Finding the share of Sb replaced by P that gives AlSb (zinc blende) a target lattice parameter a

At which share of Sb replaced by P does the lattice parameter a of AlSb (zinc blende) come to 5.435 Å, within 0.030 Å? Calculations with LDA in CP2K answer this. Results are available for 0, 25, 50, 75 and 100 %, and nowhere in between.

Starting at 0 % gives a value of 6.100 Å.

A first run at the edge of the range gave a value that was too high. Because settings remain on one side only, 25 % is tried next. It gives 5.929 Å.

By a linear estimate from the last two runs, the target lies at about 97 %. Running at 100 %, the nearest available setting, gives 5.429 Å.

With the target of 5.435 Å met within the tolerance, the search ends.